Calculations with r2SCAN in the unnamed plane-wave code are made for one candidate at a time, to find which of 9 crystals that contain yttrium has a volume per atom of 15.30 Å³ within 0.40 Å³.

The table below gives the mean atomic mass, which is known beforehand for each candidate.

```
candidate	mean atomic mass (u)
YInPt2Sb (P4/nmm)	143.13
Y4As2Te3 (P-43m)	98.70
YH2 (fluorite)	30.31
Y2Ti2O7 (Fd-3m)	35.05
Y2ScAg3O6 (C2/m)	53.53
Y2Ni2Ge (Immm)	73.57
LiY2Si2 (P4/mbm)	48.18
LaYAl2O6 (I-42m)	37.78
Y3AlN4 (Pm)	43.72
```

Earlier results for crystals that contain yttrium show that a higher mean atomic mass mostly goes with a larger volume per atom. This is used to guide the choice.

For YInPt2Sb, taken first, the volume per atom is found to be 22.39 Å³.

The result exceeds the target, and a candidate with a lower mean atomic mass is therefore chosen, namely Y2Ni2Ge (73.57 u). It yields 18.14 Å³.

Too high a value is obtained, so the search moves to a lower mean atomic mass. For Y2ScAg3O6, with 53.53 u, the result is 15.54 Å³.

This crystal matches the target of 15.30 Å³, and the search is stopped.